My aim was a crystal with an ionisation energy of 6.0 eV, within 0.1 eV, chosen from 13 films that contain yttrium. I calculated each candidate's ionisation energy in turn with PBEsol in Quantum ESPRESSO.

The table below lists the mean nearest-neighbour distance for every candidate, taken from earlier calculations.

```
candidate	crystal structure	film	mean nearest-neighbour distance (Å)
Y2Si2O7(010)	P2_1/c	5.4 Å	1.732
Y2ScAlO6(11-20)	R-3	5.5 Å	1.941
YScN2(110)	P4/mmm	7.0 Å	2.251
YSc4N5(110)	I4/m	20.4 Å	2.164
Na2YBiS4(11-20)	–	8 Å, Y at the surface	2.656
YScInN3(100)	C2/m	9.8 Å	2.149
YTeF(11-20)	R-3m	8.2 Å	2.555
Ba2YTaO6(110)	Fm-3m	6.0 Å	2.105
KY2AgO4(010)	C2/m	8.6 Å	2.175
LaYV2O8(100)	I-4m2	3.6 Å	1.808
YN(001)	–	7 Å, Y at the surface	2.350
YCrO3(100)	Pnma	8.3 Å	1.976
YNbO4(110)	C2/c	9.5 Å	1.943
```

For films that contain yttrium, earlier results show a clear tendency: a larger mean nearest-neighbour distance mostly comes with a lower ionisation energy. I let this guide the choice.

1. I started with YCrO3(100), which gives 3.9 eV.
2. Falling short of the target, I turned to a crystal with a smaller mean nearest-neighbour distance, Y2Si2O7(010) at 1.732 Å. It gives 6.2 eV.
3. A linear estimate points to a mean nearest-neighbour distance of roughly 1.753 Å. Among the remaining crystals, LaYV2O8(100) is closest at 1.808 Å, and its result is 6.9 eV.
4. Against the rule of thumb, the result for LaYV2O8(100) drifted away from the target. The mean nearest-neighbour distance alone does not decide, and I went on. Since the value is too high, I chose YNbO4(110), with a mean nearest-neighbour distance of 1.943 Å, which is larger. The result is 5.3 eV.
5. By a straight line through the last two points, the target should lie at a mean nearest-neighbour distance near 1.884 Å. I chose Y2ScAlO6(11-20) (1.941 Å) and got 6.1 eV.

That meets the target of 6.0 eV, so this crystal is the one.